**Finding the strain along [111] under uniaxial stress that gives InP (zinc blende) a chosen volume per atom**

In this part I wanted to find out at which strain along [111] under uniaxial stress the volume per atom of InP (zinc blende) reaches 24.80 Å³, within 0.03 Å³. To answer this I ran calculations with LDA in SIESTA. The settings available to me were -2, -1, 0, +1 and +2 %, and no others.

My first run, at 0 %, gave 25.04 Å³.

The value so far was too high. Since stretching a crystal usually gives it more volume, I moved to −2 %, which gave 24.78 Å³.

Since this lies within the tolerance, I took it as the final result and stopped.